Target: a volume per atom of 27.46 Å³ for AlGa3Sb2As2 (R3m), within 0.06 Å³. Variable: biaxial strain in the (0001) plane. Method: PBE in VASP. Only the following settings are available: 0, +0.75, +1.5 and +2.25 %.

The first run is at 0 %. It gives 26.95 Å³.

Because stretching a crystal usually gives it more volume and the current value is too low, the next setting to try is +0.75 %. This yields 27.26 Å³.

A straight line through the last two runs reaches the target at about +1.23 %. The nearest available setting is +1.5 %. It gives 27.57 Å³.

Neighbouring settings +0.75 % and +1.5 % bracket the target 27.46 Å³. Both results miss the tolerance. So no available setting works. The nearest result belongs to +1.5 %: 27.57 Å³. Interpolating linearly gives about +1.23 %.